Which of 11 crystals that contain aluminium has an effective hole mass of 1.34 mₑ, to within 0.06 mₑ? Calculations with PBEsol in CP2K 2026.2, one candidate at a time, answer this. The crystal structures were relaxed beforehand with PBE.

Earlier calculations provide the band gap for every candidate, shown here.

```
candidate,band gap (eV)
AlGa4P5 (Cm),1.55
ScAl4Ga3N8 (R-3m),1.68
Al3InSb2P2 (Cm),0.72
ScAlGa2N4 (P-42m),2.29
Al3InB2N6 (P3m1),1.00
K2NaAlAsP (Ima2),1.14
Al5GaAsP5 (Pmm2),1.32
Al2AsP (P2_13),0.64
Sc2Al3BN6 (P3m1),2.17
Al6GaP7 (R3m),1.40
SrTiAl2O6 (R32),1.86
```

Earlier results for crystals that contain aluminium show that those with a larger band gap mostly have a larger effective hole mass, which guides the choice.

For AlGa4P5, the first candidate, the calculated effective hole mass is 0.22 mₑ.

Too low, then, so we look for a larger band gap and pick ScAlGa2N4 (2.29 eV). The result is 1.62 mₑ.

The linear estimate from the last two results is a band gap of about 2.14 eV. The closest remaining candidate is Sc2Al3BN6, at 2.17 eV, which gives 1.33 mₑ.

That makes this the crystal we were after, and the search is complete.